The aim is to determine at which strain along [100] under uniaxial stress the density of Fe2CoPd (P4/mmm) reaches 8.782 g/cm³, within 0.005 g/cm³. This is addressed with calculations at the RPBE level in SIESTA. Calculations are available only at -0.8, 0, +0.8 and +1.6 %.

At +1.6 %, the starting point, the calculation gives 8.688 g/cm³. So far the result is too low. It is known that stretching a crystal usually lowers its density. The search therefore moves to 0 %, and the result there is 8.761 g/cm³. A straight line through the two most recent results suggests the target near -0.46 %. The closest available setting is at -0.8 %, and there the value is 8.781 g/cm³. The value is thus close enough to the target of 8.782 g/cm³, and the search concludes.